At which strain along [010] under uniaxial stress does the volume per atom of SrRuO3 (Pnma) reach 12.06 Å³, within 0.01 Å³? I ran PBEsol calculations in VASP to find out. The runs are limited to the following settings: 0, +1, +2 and +3 %.

At 0 % the result is 11.96 Å³. Stretching a crystal usually gives it more volume. Given that the value is too low, +1 % is the sensible next setting, and it gives 12.01 Å³. A linear estimate gives about +2.0 %. The closest available setting is +2 %, with 12.06 Å³. Close enough to the target of 12.06 Å³. Done after three runs.